Using VASP 6.6.1 with PBE, we looked for the share of Te replaced by Se at which AgTe3 (Im-3m) attains a maximum zone-centre vibration frequency of 139.30 cm⁻¹, accepting results within 4.00 cm⁻¹. Runs are available at 0, 33.3, 66.7 and 100 % and at no other settings.

A first run at 100 % returns 155.36 cm⁻¹.

Because the first run was already at a limit of the range and came out too high, the remaining choices all fall on one side. 33.3 % was next in line and produced 131.54 cm⁻¹.

A straight line through the last two runs reaches the target at about 55 %. The nearest available setting is 66.7 %, which gives 151.39 cm⁻¹.

Between 33.3 % and 66.7 %, two neighbouring settings, the result passes through 139.30 cm⁻¹, yet neither run is within the tolerance. We therefore report 33.3 % as the closest, at 131.54 cm⁻¹, and note that linear interpolation gives about 46 %.